Tuning the mean nearest-neighbour distance of RuC3Br2O3 (C2/m): a search over pressure

To find the pressure giving RuC3Br2O3 (C2/m) a mean nearest-neighbour distance of 1.523 Å (tolerance 0.001 Å), a series of r2SCAN+D3(BJ)-ATM calculations was carried out in the unnamed plane-wave code. Calculations are available only at 0, 2, 4 and 8 GPa.

A first run at 0 GPa yields 1.539 Å. At this stage the result is too high. It is known that pressure usually brings the atoms closer together, so the search moved to 2 GPa, which gave 1.535 Å.

A linear estimate from the last two runs puts the target at roughly 8.0 GPa. The closest setting available is 8 GPa, and it gives 1.523 Å. As this is within the tolerance around the target, the search ends.